Finding the pressure that gives NiH2O2 (P-3m1) a chosen density

For NiH2O2 (P-3m1), which pressure gives a density of 4.416 g/cm³, to within 0.005 g/cm³? Calculations with LDA+U, run in GPAW, will tell us. The runs are restricted to 0, 0.5, 1 and 2 GPa, and no other settings can be used.

The first calculation is made at 0 GPa and gives 4.368 g/cm³. At this stage the value is too low. We know that pressure raises the density, so we move to 0.5 GPa and obtain 4.393 g/cm³. A linear estimate from the last two runs puts the target at about 0.96 GPa. The nearest setting we can use is 1 GPa, giving 4.418 g/cm³. This result is close enough to the target, so no further runs are needed.